The task in this entry is to find the biaxial strain in the (11-20) plane at which the mean nearest-neighbour distance of GeSn2Te3 (P-3m1) comes to 3.059 Å, with a tolerance of 0.004 Å. I use PBE in the unnamed plane-wave code. The available settings are limited to -2, -1, 0, +1 and +2 %. No other settings can be run.

The run at 0 % comes first and gives 3.118 Å. So far the result is too high. It is known that stretching a crystal usually moves its atoms apart. This points me to -1 %, and that run gives 3.087 Å. Drawing a straight line through the two latest results, I expect the target at roughly -1.9 %. The nearest setting I can use is -2 %. It gives 3.057 Å. This is within the tolerance, so I stop here.